Task: among 12 crystals that contain lutetium, find one with a formation energy of -2.595 eV/atom, within 0.100 eV/atom. Each candidate is calculated in turn with PBE in VASP.

The candidates and their known mean atomic mass are listed here.

| candidate | structure | mean atomic mass (u) |
|---|---|---|
| LuAlO3 | R32 | 49.99 |
| LuNiGe | Pnma | 102.10 |
| LiLu2ZnIn2 | P-6m2 | 108.65 |
| Lu5Ni2Sb | I4/mcm | 139.25 |
| Lu3Cr2Ge3 | Cmcm | 105.85 |
| LuYIr6BC3 | P-6m2 | 122.00 |
| Lu2Mn12P7 | Pm | 58.38 |
| LuYAl2O6 | I-42m | 41.38 |
| LuB3O6 | C2 | 30.34 |
| Lu3MnFe2Sn6 | Cmmm | 116.98 |
| LuRuB4 | Pbam | 53.21 |
| LuScGe2O7 | C2 | 43.38 |

The rule for crystals that contain lutetium is simple. A higher mean atomic mass mostly comes with a higher formation energy. So mean atomic mass guides the search. First candidate: Lu3Cr2Ge3. Result: -0.506 eV/atom. Above the target. The next candidate, LuScGe2O7, has a lower mean atomic mass of 43.38 u. It gives -2.600 eV/atom. So this is the crystal we wanted. It meets -2.595 eV/atom.